**Picking a crystal from the point defects in crystals that contain silicon by its maximum gap near the Fermi level**

Using PBEsol in VASP 6.6.1, I compute the maximum gap near the Fermi level of one candidate after another among 13 point defects in crystals that contain silicon until one is at 3.3 eV to within 0.1 eV. From earlier calculations I already have the distance to the site's neighbours of each candidate:

| candidate | crystal structure | defect | mean distance to neighbours (Å) |
|---|---|---|---|
| Si3N4 | I-43d | 16.7% In | 2.0228 |
| Si9Ge | I-4 | Sb-doped, cell of 30 atoms | 2.5758 |
| SiSnC2 | P3m1 | Ga-doped, cell of 32 atoms | 2.0663 |
| Zr3Si3N8 | R3 | 12.5% S | 2.3876 |
| SiGe4SnN8 | Pm | 6.25% S | 2.3292 |
| Ge2SiN4 | Cc | In-doped, cell of 28 atoms | 2.0586 |
| MgZnSi2As4 | I-4 | 25% Ga | 2.4330 |
| Si3GeC4 | P3m1 | As-doped, cell of 32 atoms | 2.2401 |
| HfSiSn2O8 | Cmm2 | Al-doped, cell of 48 atoms | 1.9717 |
| ZnSiO3 | R32 | Al-doped, cell of 40 atoms | 1.9194 |
| SiGeN2O | Cm | Cl-doped, cell of 30 atoms | 2.2480 |
| RuSi | P2_13 | As-doped, cell of 32 atoms | 2.7392 |
| TiSiC2 | P3m1 | Ta-doped, cell of 36 atoms | 2.0232 |

From what I have seen before for point defects in crystals that contain silicon, the maximum gap near the Fermi level tends to fall as the distance to the site's neighbours rises. I pick candidates on that basis.

Starting with In-doped Ge2SiN4, I get a maximum gap near the Fermi level of 2.2 eV. That is too low, so next is a crystal with a smaller distance to the site's neighbours: Al-doped ZnSiO3, at 1.9194 Å. It gives 3.3 eV. Good enough: this crystal meets the target, and it took two runs.